### Screening crystals that contain lanthanum for a target formation energy

PBEsol calculations in VASP, done one candidate at a time, are used to find which of 8 crystals that contain lanthanum has a formation energy within 0.09 eV/atom of -0.55 eV/atom. The table gives the known mean atomic mass of every candidate.

| candidate | mean atomic mass (u) |
|---|---|
| La4P3Se (Pm-3m) | 90.94 |
| KLaO2 (R-3m) | 52.50 |
| LaAl2GaO6 (R3) | 35.86 |
| NaLaO2 (I4_1/amd) | 48.47 |
| LaSn2 (Cmce) | 125.44 |
| LaLuMgO4 (I4mm) | 57.45 |
| LaSc3S6 (Imm2) | 46.61 |
| La2AgSi2Pb (Imm2) | 108.18 |

Earlier results for crystals that contain lanthanum show that those with a higher mean atomic mass mostly have a higher formation energy, and we use this to guide the choice. The first candidate is LaSc3S6, and its formation energy comes out as -1.91 eV/atom. The result lies below the target, so we pick La2AgSi2Pb, whose mean atomic mass of 108.18 u is higher. Its result is -0.49 eV/atom. With this result inside the tolerance, the search stops here, after two runs.